ZrHf3O8 (Pmm2): setting the density by changing the biaxial strain in the (100) plane

At which biaxial strain in the (100) plane does the density of ZrHf3O8 (Pmm2) reach 9.042 g/cm³, within 0.030 g/cm³? Calculations with MACE-MPA-0 in MACE 0.3.16 answer this. Only the values -2.4, -1.2, 0, +1.2 and +2.4 % can be sampled in the calculations.

A first run at 0 % yields 9.159 g/cm³.
The value so far is too high. We know that stretching a crystal usually lowers its density. The next run therefore used +2.4 %. It gave 8.909 g/cm³.
A straight line through the last two runs reaches the target at about +1.1 %. The nearest available setting is +1.2 %, which gives 9.034 g/cm³.
This value is close enough to the target. The search is complete after three runs.